A search of crystals of space group P6_3mc for a chosen minimum direct gap

Which of 10 crystals of space group P6_3mc comes to a minimum direct gap of 1.4 eV, give or take 0.1 eV? To find out, PBEsol calculations in the unnamed code are run for one candidate at a time. For each candidate the mean nearest-neighbour distance is already known from earlier calculations, and these values are collected in the following table.

```
candidate,mean nearest-neighbour distance (Å)
HfGeO4,1.7706
Y2AlN3,2.0644
SrNiO3,2.0076
SiGeO4,1.6274
ZnO,1.9692
ZnS,2.3190
CuCSN,1.4682
ScAuC,2.3295
MgZn3Te4,2.6484
ZrC,2.1768
```

Earlier results for crystals of space group P6_3mc point to a tendency for the minimum direct gap to be smaller when the mean nearest-neighbour distance is larger, and the search makes use of this.

1. The calculation for CuCSN, the first candidate, yields a minimum direct gap of 2.3 eV.
2. The value is too high, which points to a larger mean nearest-neighbour distance. The next choice, SiGeO4 at 1.6274 Å, yields 4.2 eV.
3. With SiGeO4 the value went the wrong way, despite what the mean nearest-neighbour distance suggested, so more than the mean nearest-neighbour distance is at work here. Further candidates follow. To bring the result down, a crystal with a larger mean nearest-neighbour distance is needed, and ZnS, with a mean nearest-neighbour distance of 2.3190 Å, gives 2.1 eV.
4. The last two results, taken on a straight line, point to a mean nearest-neighbour distance of about 2.5495 Å, so MgZn3Te4 is chosen, whose mean nearest-neighbour distance of 2.6484 Å is closest among those left. It gives 1.4 eV.

This meets the target of 1.4 eV within the tolerance, so this crystal is the match, after four runs.